## A search among crystals that contain lanthanum for a given maximum zone-centre phonon frequency without LO shift

The study searches 9 crystals that contain lanthanum for one with a maximum zone-centre phonon frequency without LO shift of 285 cm⁻¹, within 20 cm⁻¹. We compute the maximum zone-centre phonon frequency without LO shift for one candidate after another, using MACE-MPA-0 in MACE. The table below lists the volume per atom of every candidate from earlier calculations.

```
candidate   structure  volume per atom (Å³)
La4ZnPdO8        C2/m                15.744
LaBO3          P2_1/m                13.268
LaYAl2O6         P3m1                12.019
LiLaTi2O6      P4/mmm                11.864
LaSc2FeO6       I-42m                12.442
La10Si3Ge3      P-62m                29.331
La4Te3O3         P2/m                25.677
La2InSi2Pb       Imm2                27.276
LaAs        rock salt                29.836
```

The search draws on earlier results for crystals that contain lanthanum, in which the maximum zone-centre phonon frequency without LO shift is mostly lower where the volume per atom is larger. The search starts with La10Si3Ge3 and yields 219 cm⁻¹. The result falls short of the target. We therefore pick La2InSi2Pb, whose volume per atom is smaller at 27.276 Å³, and obtain 293 cm⁻¹. With this result the search finds its crystal and stops after two runs.